# A worked example: strain along [001] under uniaxial stress and the volume per atom of Cu3Ag3Sn2 (Pm)

Here we search for one setting. What strain along [001] under uniaxial stress brings the volume per atom of Cu3Ag3Sn2 (Pm) to 16.54 Å³? We accept any result within 0.01 Å³. The runs use UPET 0.3.1 with PET-MAD-S 1.6. Runs are possible at -1, 0, +1 and +2 %, and at no other setting.

The first run is at -1 %. It gives 16.48 Å³. We are too low at the moment. Recall that stretching a crystal usually gives it more volume. This points us to 0 %, which gives 16.51 Å³. A linear estimate gives about +1.0 %. We pick +1 %, the closest available setting. The run gives 16.54 Å³. This is within the tolerance, and the search ends. In total we made three runs.